Target: band gap of 2.2 eV ± 0.1 eV among 10 films that contain chlorine. Candidates are calculated one by one with PBE in Quantum ESPRESSO 7.5. The candidates and their mean nearest-neighbour distances, as found in earlier calculations, are as follows.

| candidate | crystal structure | film | mean nearest-neighbour distance (Å) |
|---|---|---|---|
| CsTlICl(110) | P4mm | 7.0 Å | 3.15 |
| TlCl(001) | rock salt | 9.8 Å | 3.18 |
| Y2Cl3(010) | C2/m | 3.8 Å | 2.62 |
| K2NaCl3(11-20) | P-3m1 | 4.3 Å | 2.83 |
| K2PtCl6(111) | Fm-3m | 17.3 Å | 2.59 |
| Cs3K2Cl5(110) | P4/mmm | 11.5 Å | 3.37 |
| CsK3Cl4(11-20) | R-3m | 6.9 Å | 3.17 |
| Rb2TiCl6(111) | Fm-3m | 17.7 Å | 2.62 |
| BaBrCl(100) | P4/nmm | 12.3 Å | 3.11 |
| GaAgSbCl(11-20) | R3m | 8.7 Å | 2.50 |

For films that contain chlorine, earlier results link mean nearest-neighbour distance and band gap: where the mean nearest-neighbour distance is larger, the band gap is mostly larger as well. This sets the order of the search.

Run 1, BaBrCl(100): 4.8 eV. To bring the value down, K2PtCl6(111) is chosen for its smaller mean nearest-neighbour distance (2.59 Å). Result: 1.9 eV. The result is too low. Moving to a larger mean nearest-neighbour distance, Rb2TiCl6(111) at 2.62 Å gives 2.2 eV. That is within the tolerance around the target of 2.2 eV, so this crystal is the answer. The search took three runs.